We determine the biaxial strain in the (10-10) plane for which the strain normal to the plane of MgCd2S3 (P6_3mc) equals 1.1 % within 0.2 %, and we do so by running PET-MAD-S 1.6 calculations in UPET. For this question, the available settings are -2, -1, +1 and +2 %, and we cannot compute any values in between.

The first run, at -2 %, gives 2.3 %. The current value is too high, and a crystal that is stretched in a plane usually gets thinner across it. The next setting is therefore +1 %. It returns -1.2 %.

A straight line through the last two runs reaches the target at about -1.0 %. The nearest available setting is -1 %, which gives 1.1 %. The search stops here, with three runs in total, because this value matches 1.1 % closely enough.

To keep track of the steps, the table below sets out every run in the order in which it happens.

```
strain (%),normal strain (%)
-2,2.3
1,-1.2
-1,1.1
```